We have 13 crystals that contain lithium and want the one whose bulk modulus is 36 GPa, within 4 GPa. Each candidate gets its own PBEsol calculation in VASP 6.6.1, one after another.

Here is the volume per atom for each candidate, taken from earlier calculations:

<table>
<tr><th>candidate</th><th>structure</th><th>volume per atom (Å³)</th></tr>
<tr><td>Li8SO3</td><td>Pm-3m</td><td>9.7</td></tr>
<tr><td>Li8PH2N</td><td>I-4</td><td>11.8</td></tr>
<tr><td>NaLi3Cl4</td><td>Pm-3m</td><td>17.9</td></tr>
<tr><td>Li2TaBiO6</td><td>R3</td><td>11.0</td></tr>
<tr><td>LiOsO3</td><td>R3c</td><td>9.7</td></tr>
<tr><td>LiCdPdSn</td><td>F-43m</td><td>17.2</td></tr>
<tr><td>Sr2LiAuO4</td><td>P4/mmm</td><td>13.7</td></tr>
<tr><td>Li2NiO2</td><td>Immm</td><td>9.2</td></tr>
<tr><td>LiCSN</td><td>R3m</td><td>20.3</td></tr>
<tr><td>LiAuI2</td><td>R3m</td><td>31.9</td></tr>
<tr><td>LiTiAlPd</td><td>F-43m</td><td>14.1</td></tr>
<tr><td>LiMgRhSn</td><td>F-43m</td><td>16.0</td></tr>
<tr><td>Li2AgGe</td><td>F-43m</td><td>14.8</td></tr>
</table>

Earlier results for crystals that contain lithium show that a larger volume per atom mostly goes with a lower bulk modulus, and we use that to pick the next candidate.

First up is Li2TaBiO6, which gives 119 GPa.

The value lies above the target. A crystal with a larger volume per atom should help, so NaLi3Cl4 (17.9 Å³) is next, giving 32 GPa.

So the search stops here, since this crystal is the one we were after, found after two runs.